**Finding the biaxial strain in the (001) plane that gives PbTiO3 (Amm2) a desired minimum direct gap**

We ask at which biaxial strain in the (001) plane the minimum direct gap of PbTiO3 (Amm2) reaches 2.55 eV, within 0.01 eV, and answer this with PBE+SOC calculations in VASP. Before the calculations reported here, each structure was relaxed with PBE. Runs are available at -2, -1, 0, +1 and +2 % and at no other settings.

At 0 %, the starting point, the result is 2.51 eV. The value lies below the target. With only one point we cannot tell the direction, so we tried +1 % next and obtained 2.48 eV. From a straight line through the last pair of results, the target should be reached near -1.3 %. The nearest setting available to us is -1 %, and it yields 2.55 eV. This is close enough to 2.55 eV to satisfy the tolerance, and the search stops at this point.